We sought the biaxial strain in its plane at which the work function of WSe2 (single layer) reaches 5.05 eV, within 0.01 eV, using PBE calculations in VASP. Runs can be carried out only at -1.2, 0, +1.2 and +2.4 %, with no intermediate settings.

At 0 %, the initial run returns 4.98 eV. Being too low, this value called for a second run to establish the direction, and at +1.2 % we find 5.05 eV. With this result inside the tolerance, the search stops, having taken two runs in total.